### Tuning the band gap of TaNO (C2/m) by share of Ta replaced by Nb

At which share of Ta replaced by Nb does the band gap of TaNO (C2/m) reach 3.33 eV, within 0.06 eV? Calculations with mBJ in VASP answer this. These calculations start from structures already relaxed with r2SCAN. Calculations can be done for 0, 25, 75 and 100 % and for no other setting.

First run: at 75 %, the value is 2.45 eV. The value is too low. With one point the direction is unclear. At 0 %, the second run gives 3.33 eV. The tolerance is met, so the search ends. It took two runs in total.